Goal: an in-plane stress of −5.36 GPa for AlN (zinc blende), within 0.50 GPa, by choice of biaxial strain in the (001) plane. The runs are done with r2SCAN in the unnamed plane-wave code. The choice of settings is limited to -1.6, -0.8, +0.8 and +1.6 %.

The search begins at −0.8 %, with a result of −2.48 GPa.

So far the result is too high. We know that more stretching needs more tensile stress. This points to −1.6 % as the next setting, which gives −5.15 GPa. The result lies within the tolerance, and the target of −5.36 GPa is met after two runs.